# Finding the biaxial strain in the (0001) plane that gives CaMgC2O6 (R-3) a target minimum direct gap

Using WC in GPAW with local orbitals, we looked for the biaxial strain in the (0001) plane at which the minimum direct gap of CaMgC2O6 (R-3) equals 5.364 eV to within 0.010 eV. The geometries were taken from an earlier relaxation with PBEsol. Only the settings -3.6, -2.4, -1.2 and 0 % are available for runs, so the search is limited to these.

At −3.6 %, the first calculation yields 5.342 eV.

The first run used the setting at the very end of the range, and its result came out too low. That leaves only the settings on one side of it, so the next run used −2.4 %, which gave 5.392 eV. The target of 5.364 eV lies between the results for −3.6 % and −2.4 %, two neighbouring settings, and neither is close enough to count. The search therefore ends with −3.6 % as the closest setting, at 5.342 eV. Linear interpolation between the two results suggests the target would be reached at about −3.1 %.